Target longitudinal speed of sound in crystals of space group Cm

Which of 13 crystals of space group Cm has a longitudinal speed of sound of 4.606 km/s, within 0.100 km/s? We calculate the longitudinal speed of sound for one candidate at a time with r2SCAN in the unnamed plane-wave code.

Earlier calculations give the mean nearest-neighbour distance of every candidate. The values are listed below.

| candidate | mean nearest-neighbour distance (Å) |
|---|---|
| ZnCd2HgTe4 | 2.75 |
| ZnHg3Se4 | 2.56 |
| AlGa2Cd3Bi3Te3 | 2.74 |
| HfTi2Pb3O9 | 2.01 |
| Al6SbAs4P | 2.44 |
| Si7Ge4Pb | 2.40 |
| Al4SbAsP2 | 2.42 |
| Al4GaInN6 | 1.91 |
| Al5Ga3As4P4 | 2.37 |
| AlB2SbAsP | 2.15 |
| Si2Ge4SnPb | 2.47 |
| GeSn2Te3Se | 2.85 |
| AlGaInP3 | 2.39 |

In earlier results for crystals of space group Cm, the mean nearest-neighbour distance and the longitudinal speed of sound mostly move in opposite directions. A larger mean nearest-neighbour distance points to a lower longitudinal speed of sound. This guides the search.

1. We start with GeSn2Te3Se. It gives 3.055 km/s.
2. Too low. We pick a candidate with a smaller mean nearest-neighbour distance, ZnHg3Se4 (2.56 Å). The result is 3.125 km/s.
3. This is too low. So a crystal with a smaller mean nearest-neighbour distance is next: Al5Ga3As4P4, with 2.37 Å. It gives 6.145 km/s.
4. By a straight line through the last two points, the target lies at a mean nearest-neighbour distance near 2.47 Å. We pick Si2Ge4SnPb, with 2.47 Å. It gives 4.644 km/s.

This is the one that was looked for. The search stops after four runs.